In this example we search 10 crystals that contain chlorine for one with a band gap of 1.39 eV, within 0.09 eV. Each candidate's band gap is calculated in turn with r2SCAN+rVV10 in VASP. Note for beginners: the structures were not relaxed with the same method. That step was done beforehand with PBE+D3(BJ).

The mean atomic mass is already known for all the candidates. It is listed below.

```
candidate	mean atomic mass (u)
CdHgAsCl (P3m1)	105.84
ZrHfN2Cl2 (R3m)	61.44
AgSbI2Cl2 (P3m1)	92.39
InCuAsCl (R3m)	72.18
HfTiN2Cl2 (P2_1/m)	54.21
AlAuCl4 (C2/m)	60.96
TaBiAs2Cl2 (P-6m2)	101.78
LiGaCl4 (C2/m)	36.41
VWAs2Cl2 (P-6m2)	75.92
InAuCl4 (C2/m)	75.60
```

Earlier results for crystals that contain chlorine show that those with a higher mean atomic mass mostly have a smaller band gap. We use this to guide our choice. Our first calculation is for InAuCl4, and it gives 1.23 eV. Since the value is too low, we look for a lower mean atomic mass. InCuAsCl has 72.18 u, and its result is 0.00 eV. For InCuAsCl, the result moved away from the target, not towards it. The mean atomic mass clearly does not tell the whole story, so the search goes on. Since the value is too low, we look for a lower mean atomic mass. HfTiN2Cl2 has 54.21 u, and its result is 1.43 eV. That is close enough to the target of 1.39 eV, so the search ends with this crystal.